The search covers 13 crystals that contain arsenic and stops at one whose longitudinal speed of sound is 4.046 km/s, within 0.080 km/s. Calculations use PET-OMat-S in UPET, one candidate per run.

For each candidate, the volume per atom is already known from earlier calculations:

\begin{tabular}{lr}
\hline
candidate & volume per atom (Å³) \\
\hline
Na3Ag3As2 (R-3m) & 23.91 \\
Ga2AgAsSeS (C222\_1) & 23.98 \\
VMoAs2 (P3m1) & 15.82 \\
B5SbAs3P (R3m) & 14.40 \\
Fe3NiSbAs7 (Pm) & 16.18 \\
AlGa2SbAs2 (I-4m2) & 25.69 \\
VMnSbAs (P3m1) & 18.10 \\
KMgAs (P4/nmm) & 27.52 \\
Ca3Ag3AsP2 (P-6) & 20.75 \\
GaIn6As6P (R3m) & 28.40 \\
Ga5As2P3 (Cm) & 21.98 \\
Al5SbAs3P (R3m) & 24.21 \\
TiAs (rock salt) & 17.51 \\
\hline
\end{tabular}

In crystals that contain arsenic, the longitudinal speed of sound is mostly lower when the volume per atom is larger, as earlier results show. The search uses this trend to pick candidates.

1. The first run, for VMoAs2, yields a longitudinal speed of sound of 6.013 km/s.
2. The result lies above the target. Next is Ga2AgAsSeS, whose volume per atom of 23.98 Å³ is larger, and the calculation gives 4.174 km/s.
3. Drawing a straight line through the last two results places the target near a volume per atom of 24.55 Å³. Next is Al5SbAs3P (24.21 Å³), which gives 5.695 km/s.
4. The result for Al5SbAs3P moved away from the target, against the rule of thumb, so volume per atom is not all that counts. The search continues. To lower the result, the search moves to a larger volume per atom, choosing GaIn6As6P (28.40 Å³). Its result is 4.086 km/s.

The result is close enough to the target, and the search stops at this crystal.